At which pressure does the volume per atom of LaS (rock salt) reach 23.926 Å³, within 0.070 Å³? We answer this with calculations using PBEsol in VASP. The available settings are 0, 2, 4 and 6 GPa. Values between them cannot be run.

The first run, at 6 GPa, gives 23.044 Å³.

The next run uses 2 GPa and gives 23.923 Å³. This choice follows from two facts: the value so far is too low, and pressure lowers the volume per atom. This lies within the tolerance around the target, and the search is complete after two runs.